### Locating a target Fermi velocity within elemental crystals

Target: Fermi velocity of 16.69 ×10⁵ m/s, tolerance 0.40 ×10⁵ m/s. Candidates: 14 elemental crystals. Method: rev-vdW-DF2. Program: Quantum ESPRESSO 7.5. Calculations are made one candidate at a time.

Values of mean nearest-neighbour distance for all candidates are available from earlier calculations and are given in the table.

```
candidate,mean nearest-neighbour distance (Å)
Cu (fcc),2.5349
Sb (Pm-3m),3.1021
Cd (I4/mmm),2.9318
In (I4/mmm),3.3330
Ru (hcp),2.6457
Se (Pm-3m),2.8208
Br (Immm),2.6225
Au (fcc),2.9151
Ag (fcc),2.9030
P (P-3m1),2.2738
Ge (R-3m),2.4998
Cl (I4/mmm),2.6148
As (Pm-3m),2.7219
Bi (Pm-3m),3.2596
```

In earlier results for elemental crystals, crystals with a larger mean nearest-neighbour distance mostly also had a higher Fermi velocity, and this is used to direct the search.

Starting with Sb, the calculation yields a Fermi velocity of 15.82 ×10⁵ m/s. The value is too low. Bi, with its larger mean nearest-neighbour distance of 3.2596 Å, is calculated next and yields 16.46 ×10⁵ m/s. The search is complete: the crystal sought has been identified after two runs.